The task was to find, by calculation with PET-OMAD-S in UPET, the pressure at which CaCrO4 (I4_1/amd) has a lattice parameter a of 7.0569 Å within 0.0100 Å. I should say that runs are possible at 0, 2.5, 5 and 10 GPa and at nothing in between.

At 0 GPa, the first calculation gave 7.2172 Å.

The value so far is too high. Since pressure usually shortens the lattice parameters, the next setting belongs on the side that corrects this, so I tried 5 GPa, which gives 7.0612 Å.

That meets the target within the tolerance, so there was no need to go further. In all, the search used two runs.